The task is to find the strain along [010] under uniaxial stress at which the volume per atom of Zr2NbRu3Si3 (Amm2) reaches 15.078 Å³, within 0.009 Å³. Calculations with PET-OMAD-S in UPET 0.3.1 answer it. Settings are fixed in advance. They are -3, -2, -1 and 0 %, and runs are possible at these only.

A first calculation at 0 % gives 15.197 Å³. So far the result is too high. Since stretching a crystal usually gives it more volume, the search moves to -2 %. That run gives 15.076 Å³. Result at -2 %: 15.076 Å³. It meets the target. The search needed two runs.